## Selection of a candidate from crystals of two elements on the basis of density

The aim of this search is to identify, among 13 crystals of two elements, one whose density equals 15.2 g/cm³ to within 0.2 g/cm³. Each candidate was calculated individually with VASP at the PBE+D4 level.

The mean atomic mass of each candidate is already known and is listed below.

| candidate | structure | mean atomic mass (u) |
|---|---|---|
| Al2O3 | P-3m1 | 20.39 |
| CdF2 | fluorite | 50.14 |
| GaP | zinc blende | 50.35 |
| HfS2 | CdI2 type | 80.87 |
| BN | Fmm2 | 12.41 |
| MoS2 | P6_3/mmc | 53.36 |
| CaS | rock salt | 36.07 |
| FePt | P4/mmm | 125.46 |
| TiO2 | rutile | 26.62 |
| TiS2 | CdI2 type | 37.33 |
| SnSe | P4/nmm | 98.84 |
| MoSe2 | P6_3/mmc | 84.63 |
| WS2 | P6_3/mmc | 82.65 |

Among crystals of two elements, a higher mean atomic mass has in earlier results mostly gone with a higher density. The selection of candidates was guided accordingly.

The first candidate is CdF2, for which the density comes out at 6.2 g/cm³. The value lies below the target. The next candidate, SnSe, has a higher mean atomic mass of 98.84 u and yields 5.6 g/cm³. The result for SnSe moved away from the target, contrary to the rule of thumb, so the mean atomic mass is evidently not the only factor. Being below the target, this result points to a higher mean atomic mass. FePt, with 125.46 u, was therefore calculated next and gives 15.3 g/cm³. Its value matches the target of 15.2 g/cm³ within the tolerance, so this is the crystal being looked for.